**Search over biaxial strain in the (110) plane for a prescribed volume per atom of Ca6SiSnO2 (P4/mmm)**

The question is at which biaxial strain in the (110) plane the volume per atom of Ca6SiSnO2 (P4/mmm) equals 21.6 Å³, to within 0.1 Å³. It is answered by SevenNet-l3i5 calculations carried out in SevenNet 0.13.0. Runs are available only at the following settings: -2.4, -1.2, 0, +1.2 and +2.4 %.

The first run is made at 0 % and gives 21.9 Å³. As stretching a crystal usually gives it more volume, a value that is too high indicates on which side to continue. The next run uses −1.2 % and yields 21.6 Å³. This is within the tolerance, and the search ends.